### Search over biaxial strain in the (0001) plane for a chosen density of YBe2N2Cl (P-6m2)

For YBe2N2Cl (P-6m2), the biaxial strain in the (0001) plane is varied until the density reaches 3.905 g/cm³ within 0.010 g/cm³. Each run is a PBE calculation in Quantum ESPRESSO. At present, the runs are limited to -1.6, -0.8, 0, +0.8 and +1.6 %.

The search opens with a run at 0 %, which gives 3.971 g/cm³. It is known that stretching a crystal usually lowers its density. With the current value too high, the next setting is +0.8 %, and it gives 3.911 g/cm³. With the target of 3.905 g/cm³ met within the tolerance, the search ends.